Screening of crystals of three elements for a target maximum zone-centre phonon frequency without LO shift

The question is which of 9 crystals of three elements has a maximum zone-centre phonon frequency without LO shift of 208 cm⁻¹, within 20 cm⁻¹. The maximum zone-centre phonon frequency without LO shift is calculated for one candidate at a time with PET-OMAD-S in UPET 0.3.1.

Earlier calculations provide the mean nearest-neighbour distance for all candidates. These values are collected below.

```json
[
  {"candidate": "Zr3Cu2Rh (Cmmm)", "mean nearest-neighbour distance (Å)": 2.795},
  {"candidate": "HfSi5N8 (I-4)", "mean nearest-neighbour distance (Å)": 1.758},
  {"candidate": "Pb2SeS (Pmm2)", "mean nearest-neighbour distance (Å)": 2.979},
  {"candidate": "Mg4PI5 (P-62m)", "mean nearest-neighbour distance (Å)": 2.673},
  {"candidate": "Ba3Sc2S6 (I4/mmm)", "mean nearest-neighbour distance (Å)": 2.621},
  {"candidate": "CrMoO6 (P4/mmm)", "mean nearest-neighbour distance (Å)": 1.825},
  {"candidate": "TiPdSi2 (Pmc2_1)", "mean nearest-neighbour distance (Å)": 2.447},
  {"candidate": "Li3GaIn (R3m)", "mean nearest-neighbour distance (Å)": 2.727},
  {"candidate": "GaCuSe2 (I-42d)", "mean nearest-neighbour distance (Å)": 2.394}
]
```

Earlier results for crystals of three elements show that those with a larger mean nearest-neighbour distance mostly have a lower maximum zone-centre phonon frequency without LO shift. This guides the choice of the next candidate.

The first calculation, for CrMoO6, yields a maximum zone-centre phonon frequency without LO shift of 818 cm⁻¹. The value lies above the target. Choosing a larger mean nearest-neighbour distance, the next candidate is Li3GaIn at 2.727 Å, giving 368 cm⁻¹. The result exceeds the target. The next candidate is therefore Pb2SeS, whose mean nearest-neighbour distance is larger at 2.979 Å. Its result is 90 cm⁻¹. Joining the two most recent results by a straight line indicates a mean nearest-neighbour distance of about 2.872 Å. Among those left, Zr3Cu2Rh (2.795 Å) lies nearest and gives 198 cm⁻¹. This crystal is therefore the one sought, and the search ends.